This workflow searches 9 crystals of space group C2/m that contain oxygen for one whose band gap equals 3.60 eV to within 0.10 eV, calculating candidates one after another with optB88-vdW in SIESTA 5.4.2. The geometries entering the workflow had already been relaxed using PBE, not the method of the property calculations. For all candidates the mean atomic mass is known in advance, as the following table shows.

| candidate | mean atomic mass (u) |
|---|---|
| Sc2CoRuO6 | 35 |
| Sc2CoMoO6 | 34 |
| LaLuSc2Al4O12 | 35 |
| Mn3CrO8 | 29 |
| Ga2O3 | 37 |
| Ba2LaTaO6 | 69 |
| Sc2CoIrO6 | 44 |
| HfTiO4 | 48 |
| ZnSnO3 | 46 |

For crystals of space group C2/m that contain oxygen, a higher mean atomic mass has mostly been found together with a larger band gap in earlier results. The search uses this to decide which candidate to calculate next.

The search starts with Ga2O3, and the calculation gives 1.86 eV. Since the result lies below the target, a crystal with a higher mean atomic mass is taken next: HfTiO4, at 48 u, which gives 3.33 eV. With the last result too low, Ba2LaTaO6 is chosen next for its higher mean atomic mass of 69 u. Its calculation gives 3.56 eV. This crystal satisfies the target within the tolerance, which ends the search after three runs.